# Looking for the right minimum direct gap among crystals that contain aluminium

We have 10 crystals that contain aluminium and want the one with a minimum direct gap of 1.5 eV, allowing 0.1 eV. The minimum direct gap is calculated with PBEsol in Quantum ESPRESSO for one candidate at a time. For each candidate, the volume per atom is known from earlier calculations, as shown in the table.

| candidate | structure | volume per atom (Å³) |
|---|---|---|
| AlGaIn2As4 | P-42m | 25.334 |
| BaZrAl2O6 | P4/mmm | 10.451 |
| YAl2GaN4 | I4/mmm | 10.507 |
| Sc2AlGa3N6 | P31m | 12.090 |
| Y2AlIn3N6 | Cm | 12.589 |
| Y2Sc2AlN5 | Cm | 12.090 |
| AlIn3As2P2 | Cm | 25.333 |
| YAl2Ga2InN6 | Cm | 12.716 |
| AlGa2AsP2 | Cm | 21.032 |
| AlGaInP3 | Cm | 21.790 |

To choose the next candidate, we use a trend seen in earlier results for crystals that contain aluminium: those with a larger volume per atom mostly have a smaller minimum direct gap.

First we calculate Sc2AlGa3N6 and obtain 2.5 eV. That is too high, so the next candidate should have a larger volume per atom: AlGa2AsP2, with 21.032 Å³. It gives 1.6 eV. This is within the tolerance, so this crystal is the one we were looking for.